The task was to find which of 8 crystals that contain niobium has a longitudinal speed of sound of 8.031 km/s, within 0.100 km/s. The longitudinal speed of sound was calculated for one candidate at a time with SevenNet-l3i5 in SevenNet.

Previously calculated volumes per atom of the candidates are listed below.

| candidate | volume per atom (Å³) |
|---|---|
| NbCo2Ru (P4/mmm) | 13.23 |
| TiNbN2 (P-6m2) | 10.41 |
| RbNbSe3 (Amm2) | 28.61 |
| ZrNbC (P3m1) | 15.83 |
| BaNbO3 (cubic perovskite) | 14.34 |
| Ba2CeNbO6 (P4/mmm) | 16.26 |
| HfTi4NbN6 (P3m1) | 10.20 |
| Nb2AlCN2 (I4mm) | 10.49 |

Among crystals that contain niobium, earlier data showed volume per atom and longitudinal speed of sound mostly moving in opposite directions: a larger volume per atom usually meant a lower longitudinal speed of sound. Candidates were picked accordingly.

RbNbSe3 was calculated first. Its longitudinal speed of sound came out at 3.536 km/s.

To bring the value up, a smaller volume per atom was needed. Nb2AlCN2, at 10.49 Å³, was calculated and returned 7.968 km/s.

This crystal fulfilled the target, 8.031 km/s, and the search ended after two runs.